### Candidates among crystals of three elements for a specified density

I search 13 crystals of three elements for a density of 8.729 g/cm³ ± 0.200 g/cm³, calculating one candidate after another with MS-PBEl in VASP.

The mean atomic mass is already known for each candidate, as listed below.

| candidate | mean atomic mass (u) |
|---|---|
| MgTiSe3 (R-3) | 62 |
| HfNi2Si2 (I4/mmm) | 70 |
| In7Au4Sb (P-43m) | 143 |
| Zn2Ni6C (Fm-3m) | 55 |
| ScTaO4 (Cmmm) | 48 |
| ZrTiO4 (I-4m2) | 34 |
| Zr3SnO8 (I-42m) | 43 |
| Ti2AlC (P6_3/mmc) | 34 |
| NbVN2 (P3m1) | 43 |
| CoNiSe2 (R-3m) | 69 |
| Nb2MoO8 (Cmm2) | 37 |
| KScS2 (R-3m) | 37 |
| Be2TeSe (P-4m2) | 56 |

For crystals of three elements, earlier results show mean atomic mass and density mostly rising together: a higher mean atomic mass usually means a higher density. I pick candidates accordingly. The search begins with In7Au4Sb, with a density of 9.931 g/cm³. Above the target, so the next candidate should have a lower mean atomic mass. HfNi2Si2, at 70 u, gives 8.772 g/cm³. The search ends with HfNi2Si2, at 8.772 g/cm³, after two runs.